The share of Li replaced by Na that gives Li2O (antifluorite) a chosen lattice parameter a

Task: find the share of Li replaced by Na at which the lattice parameter a of Li2O (antifluorite) reaches 4.6653 Å, within 0.0500 Å. Calculations with MACE-MPA-0 in MACE 0.3.16 answer this. Runs are possible only at 0, 37.5, 62.5, 75 and 100 %.

A first calculation at 100 % returns 5.5903 Å. Already at an end of the range, the first run gave a value that is too high. That leaves settings on one side only. Next is 62.5 %, which gives 5.3287 Å. Going the same way, the search continues at 0 %. Result: 4.6630 Å. Close enough to 4.6653 Å. The search stops after three runs. By interpolation between runs, about 0.2 % would give exactly 4.6653 Å.